The goal is a band gap of 3.345 eV, with a tolerance of 0.100 eV, among 13 crystals that contain niobium. We work through them one by one with BLYP calculations in Quantum ESPRESSO 7.5.

The mean atomic mass of every candidate is known in advance, so here it is.

```
candidate      structure  mean atomic mass (u)
YNbO4              P-4m2                 40.97
NbC             P6_3/mmc                 52.46
LaNbSiGeO8         I-4m2                 38.38
LaNbGe2O8          I-4m2                 42.09
Nb2CN               Pmm2                 52.96
NbAlRu2          Heusler                 80.51
LuNbO4             P-4m2                 55.31
LaNbSi2O8          I-4m2                 34.66
Ta3NbC4             Cmmm                 85.47
NbMoN2          P6_3/mmc                 54.22
HfNbO4             P-4m2                 55.90
ScNbO4              P2/c                 33.64
NbFeP       half-Heusler                 59.91
```

Among crystals that contain niobium, a higher mean atomic mass has mostly gone with a smaller band gap in earlier results, so we can use the mean atomic mass as a guide.

For the first run we take LaNbSi2O8 and get 2.171 eV.

Too low. We go to a lower mean atomic mass and take ScNbO4, whose mean atomic mass is 33.64 u. That gives 3.380 eV.

That meets the target of 3.345 eV within the tolerance, so this crystal is the answer. The search took two runs.